Target: a maximum zone-centre phonon frequency without LO shift of 414.62 cm⁻¹ for AlP (zinc blende), within 1.00 cm⁻¹, reached by adjusting the biaxial strain in the (110) plane. Each run is a PBE calculation in VASP 6.6.1. Runs can be performed at the following settings only: -1.2, 0, +1.2 and +2.4 %.

At -1.2 %, the first result is 437.82 cm⁻¹.

The result from the first run, made at one end of the settings, is too high. The search is thus confined to one side, and +1.2 % follows. The value obtained is 420.40 cm⁻¹.

A straight line through the two latest results meets the target at about +2.0 %. The setting +2.4 % is taken as nearest and gives 414.27 cm⁻¹.

This result lies within the tolerance, so no further runs are needed. Total: three runs.